**Which pressure yields the wanted lattice parameter a for GaAlN2 (R-3m)**

At what pressure does GaAlN2 (R-3m) have a lattice parameter a of 2.884 Å, within 0.002 Å? LDA runs in Quantum ESPRESSO 7.5 are used to find out. The available settings are 0, 3, 6 and 12 GPa, and nothing in between can be run.

The first run, at 0 GPa, gives 2.904 Å.

So far the result is too high, and pressure usually shortens the lattice parameters. That points to 3 GPa, which gives 2.893 Å.

From the last two runs, a linear estimate gives roughly 5.5 GPa. 6 GPa is the nearest setting on offer, and it yields 2.883 Å.

Close enough to 2.884 Å. The search stops after three runs.